## Which share of Se replaced by Te gives the target mean nearest-neighbour distance in ZrSnSe2S2 (single layer)

Which share of Se replaced by Te gives ZrSnSe2S2 (single layer) a mean nearest-neighbour distance of 2.6844 Å, within 0.0040 Å? This is found by calculation, with PBEsol in VASP. No setting other than 0, 25, 50, 75 and 100 % can be run.

At 25 %, the first calculation gives 2.6139 Å. The value is below the target. With only one run the direction is unclear, so 75 % is tried next, giving 2.6503 Å. Closer, but not there yet. Going on to 100 % gives 2.6842 Å. The result is within the tolerance. The search is complete after three runs.